Target mean nearest-neighbour distance of Na2CO3 (C2/m): search over biaxial strain in the (010) plane

Runs with r2SCAN in VASP 6.6.1 determine at which biaxial strain in the (010) plane the mean nearest-neighbour distance of Na2CO3 (C2/m) comes to 1.658 Å, within 0.002 Å. The available settings are limited to -1, 0, +1 and +2 %.

First run at 0 %: 1.661 Å.

The current value is too high. It is known that stretching a crystal usually moves its atoms apart. The next setting is therefore -1 %, giving 1.653 Å.

No available setting gives 1.658 Å within the tolerance. It falls between the results for -1 % and 0 %, and the closer of these is 0 %, with 1.661 Å. Linear interpolation suggests about -0.4 %.